This section determines the strain along a shortest lattice vector under uniaxial stress required for Hf3TeSe5 (single layer) to reach a band gap of 1.045 eV within 0.009 eV. All runs were performed in GPAW at the HSE06@PBE level. These calculations start from structures relaxed with a different method, PBE. Calculations are available only at -1.6, -0.8, 0, +0.8 and +1.6 %.

The first setting tested was 0 %, giving 1.205 eV. As the result lies above the target and the trend is not yet known, a second point was calculated at −1.6 %, with the result 1.041 eV. With this result inside the tolerance, the search was concluded after two runs.